### Search among crystals that contain silicon for a given band gap

Out of 10 crystals that contain silicon, I want one whose band gap comes to 4.0 eV within 0.2 eV. The calculations use PBEsol in SIESTA 5.4.2, and I do them for one candidate at a time. The geometries come from an earlier relaxation with PBE.

I start from the mean atomic mass, which is available for all candidates:

```
candidate,structure,mean atomic mass (u)
Zr2Hf2Si4Se3S,I4mm,76.73
Mg2SiO4,I-42d,20.10
In2Si2O7,C2/m,36.16
TiNbSiC,R3m,45.22
Si3Ge3N8,C2,29.59
Ti3Pt3SiGe2,P3m1,100.24
Zr2HfSi2GeN8,Pm,42.99
MgHfSi2O7,C2,33.72
PtRuSiGe,P2_1,99.22
Pd3PtSi2Ge2,Pm,89.47
```

Earlier results for crystals that contain silicon show that those with a higher mean atomic mass mostly have a smaller band gap. This relation guides the choice among the candidates.

The first calculation, for TiNbSiC, gives a band gap of 0.0 eV.

The value lies below the target, which points to a lower mean atomic mass. The next candidate is Mg2SiO4, with 20.10 u, and it yields 4.1 eV.

This crystal meets the criterion, so I stopped after two runs.